Which share of Br replaced by Cl brings the band gap of CrBrO (single layer) to 3.23 eV, within 0.02 eV? Calculations with HSEsol in the unnamed code can answer this. Before these calculations, the structures were relaxed with a different method, PBEsol. Runs are possible at 0, 25, 50, 75 and 100 % and at no other settings.

At 50 %, the calculation gives 3.10 eV. This falls short of the target. To find out which direction raises it, a second run at 100 % was made, giving 3.30 eV. Drawing a straight line through the two most recent points puts the target near 83 %, so the next run is at 75 %, the closest setting available, and it yields 3.19 eV. Between 75 % and 100 %, two adjacent settings, the result passes the target of 3.23 eV, but neither lies within the tolerance. The search therefore concludes without a match. The nearest result is that of 75 %, at 3.19 eV, and a straight line between the two results suggests the target would be reached at approximately 84 %.